Which of these 12 crystals of four elements comes to a band gap of 0.4 eV, within 0.1 eV? Each is calculated in turn with HSE06 using VASP 6.6.1. The structures used here had first been relaxed with r2SCAN.

For every candidate, the mean atomic mass is known in advance:

```
candidate,structure,mean atomic mass (u)
NaLuRhSb,F-43m,105.7
Mg3ZnTe2Se2,C2,68.9
Ba2MgWS6,Fm-3m,67.5
Ga2In3As3P2,R3m,77.1
Na4CuPdF8,P-1,29.6
InTlAg2S4,I-4,82.9
BaCaTi2O6,P4/mmm,36.9
MgTi2ZnO6,C2/c,28.1
ZnBePb2As4,P1,98.6
CuAg5As2S8,C2,63.1
Ag2HgSnTe4,Amm2,130.7
Zn2SnTe2Se,P-3m1,97.3
```

Within crystals of four elements, earlier results link a higher mean atomic mass to a smaller band gap in most cases. This points the search to the next candidate. The calculation for Ag2HgSnTe4, the first candidate, gives 0.0 eV. This is too low, so a crystal with a lower mean atomic mass is next: NaLuRhSb, with 105.7 u. It gives 0.3 eV. The search stops here, since this crystal meets the requirement. It took two runs.